# Reaching a chosen density of states near the Fermi level in CoPdO2 (R-3m) by adjusting the thickness of a film with (11-20) faces

Using Quantum ESPRESSO at the PBEsol level, we search for the thickness of a film with (11-20) faces that brings the density of states near the Fermi level of CoPdO2 (R-3m) to 0.86 states/eV per atom within 0.02 states/eV per atom. We considered exclusively the values 4.2, 5.6, 7 and 8.4 Å.

We start at 8.4 Å and obtain 0.50 states/eV per atom. Here the first setting, taken from one end of the range, gave too low a result. Consequently, the search moves to 5.6 Å, which gives 0.67 states/eV per atom. Since the previous step did not go far enough, 4.2 Å is tried and returns 0.86 states/eV per atom. This lies within the tolerance of the target, so the search ends after three runs.